This section finds the pressure at which the lattice parameter c of MoSi2 (I4/mmm) comes to 7.8416 Å, within 0.0060 Å, using calculations with PBE in VASP 6.6.1. Calculations are available only at 0, 3, 6 and 12 GPa.

The calculation at 0 GPa, the first in the series, gives 7.8741 Å.

So far the value is too high. It is known that pressure usually shortens the lattice parameters, and this points to 6 GPa as the next setting. The calculation there gives 7.8119 Å.

By a linear estimate from the last two runs, the target lies at about 3.1 GPa. The closest setting that can be used is 3 GPa, and it gives 7.8419 Å.

The result is within the tolerance, and with that the search is complete after three runs.